## Locating a crystal of specified minimum direct gap among crystals that contain zinc

Which of 11 crystals that contain zinc has a minimum direct gap of 1.31 eV, within 0.07 eV? The minimum direct gap is calculated for one candidate at a time with LAK in VASP 6.6.1. For each candidate, the mean nearest-neighbour distance has already been calculated. The values are as follows.

```json
[
  {"candidate": "MgZnO2", "structure": "P3m1", "mean nearest-neighbour distance (Å)": 1.98},
  {"candidate": "MgZnTe2", "structure": "P3m1", "mean nearest-neighbour distance (Å)": 2.73},
  {"candidate": "ZnBiAsSe", "structure": "R3m", "mean nearest-neighbour distance (Å)": 2.59},
  {"candidate": "MgZnSe2", "structure": "R-3m", "mean nearest-neighbour distance (Å)": 2.72},
  {"candidate": "Zn2SeS", "structure": "P-4m2", "mean nearest-neighbour distance (Å)": 2.40},
  {"candidate": "MgZn2SeS2", "structure": "P3m1", "mean nearest-neighbour distance (Å)": 2.41},
  {"candidate": "CaZnO2", "structure": "P3m1", "mean nearest-neighbour distance (Å)": 2.05},
  {"candidate": "Mg3ZnSe2S2", "structure": "P3m1", "mean nearest-neighbour distance (Å)": 2.47},
  {"candidate": "Mg3ZnO4", "structure": "Pmmm", "mean nearest-neighbour distance (Å)": 2.10},
  {"candidate": "Mg3ZnS4", "structure": "P4/mmm", "mean nearest-neighbour distance (Å)": 2.58},
  {"candidate": "ZnCd3Se2S2", "structure": "P3m1", "mean nearest-neighbour distance (Å)": 2.56}
]
```

The choice is guided by earlier results for crystals that contain zinc, in which a larger mean nearest-neighbour distance is mostly accompanied by a smaller minimum direct gap. For Zn2SeS, the first candidate, the minimum direct gap comes out at 2.44 eV. The value lies above the target, so MgZnSe2, whose mean nearest-neighbour distance of 2.72 Å is larger, is calculated next, giving 1.34 eV. As the value meets the target of 1.31 eV within the tolerance, the search ends with this crystal.